The question is which biaxial strain in the (111) plane gives AlAs (zinc blende) an electronic permittivity of 9.63, within 0.02. It was answered by calculations with PBEsol in the unnamed code. Calculations are available only at the following settings: -2, -1, 0, +1 and +2 %.

A first calculation at 0 % yields 9.51.
This falls short of the target, but a single run cannot tell which way to go. A second run at -2 % gives 9.39.
From the last two runs, a linear estimate places the target at about +2.0 %. At +2 %, the closest available setting, the result is 9.74.
A straight line through the last two runs reaches the target at about +0.7 %. The nearest available setting is +1 %, which gives 9.62.
This is within the tolerance of the target, so the search stops here after four runs.